The task was to identify, among 8 crystals of space group P4/mmm, a crystal with a bulk modulus of 236.48 GPa ± 6.00 GPa. I calculated candidates one by one using GFN1-xTB in tblite. From earlier calculations I already have the volume per atom for every candidate, as shown in the following table.

| candidate | volume per atom (Å³) |
|---|---|
| GeSiC2 | 9.9 |
| GaAlAs2 | 17.9 |
| ZnPb3Te3Se | 27.9 |
| Ti2CN | 9.5 |
| HfTiV2C2N2 | 9.4 |
| Al2AsP | 16.7 |
| TiVCN | 8.8 |
| Ag2BrCl | 23.5 |

To choose among the candidates, I rely on earlier results for crystals of space group P4/mmm, which show that those with a larger volume per atom mostly have a lower bulk modulus. I began with GaAlAs2, whose bulk modulus I calculated as 78.53 GPa. The result is below the target. Next came TiVCN, with a smaller volume per atom of 8.8 Å³, which gave 237.16 GPa. For TiVCN I obtained 237.16 GPa, which meets the target. In total I needed two runs.